## The biaxial strain in the (0001) plane at which Li2ZrN2 (P-3m1) attains a given band gap

At what biaxial strain in the (0001) plane does the band gap of Li2ZrN2 (P-3m1) come to 1.61 eV, within 0.01 eV? This is settled by calculations with PBE in Elk 10.4.9. Before these calculations, the structures were relaxed with PBEsol. No settings other than -1.6, -0.8, 0, +0.8 and +1.6 % were accessible to the calculations.

A first calculation at 0 % gives 1.75 eV.
Since the value is too high and one run leaves the direction open, the next run is at +1.6 %, giving 1.86 eV.
A linear estimate from the last two runs puts the target near −2.04 %. The closest setting available is −1.6 %, which gives 1.61 eV.
The result meets the target of 1.61 eV within the tolerance, so the search stops here.